The aim is to establish, by PBEsol calculations in Quantum ESPRESSO 7.5, the strain along [100] under uniaxial stress at which the band gap of LaYAl2O6 (I-42m) equals 3.625 eV to within 0.003 eV. Only the settings -1.6, -0.8, 0, +0.8 and +1.6 % are available for calculation.

Starting at +1.6 %, the value obtained is 3.652 eV. Because the first setting was at the edge of the range and its value was too high, the remaining settings all lie in one direction. 0 % follows and returns 3.619 eV. With the target bracketed by 0 % and +1.6 %, the next run was made at +0.8 %: 3.635 eV. Neither 0 % nor +0.8 % gives a result within tolerance, although the target of 3.625 eV lies between them and no setting sits between the two. The closer of the pair is 0 %, with 3.619 eV. Interpolating linearly gives an estimate of about +0.30 %.

The runs described above are listed below in the order in which they were carried out.

| strain (%) | band gap (eV) |
|---|---|
| 1.6 | 3.652 |
| 0 | 3.619 |
| 0.8 | 3.635 |